## Determination of the strain along [0001] under uniaxial stress that gives Mn2TeS (R-3m) a specified uniaxial stress

For Mn2TeS (R-3m), the strain along [0001] under uniaxial stress is varied until the calculated uniaxial stress equals 0.89 GPa within 0.20 GPa. All runs use PBEsol in VASP 6.6.1. Calculations are available only at the following settings: -2.4, -1.2, +1.2 and +2.4 %.

At -1.2 %, the initial run gives -0.83 GPa. The value so far is too low. Since more stretching needs more tensile stress, the next run uses +2.4 %, which gives 1.50 GPa. Drawing a straight line through the two most recent results gives an estimate of about +1.5 %. At +1.2 %, the nearest setting available, the value is 0.75 GPa. The result is close enough to the target, and the search stops after three runs.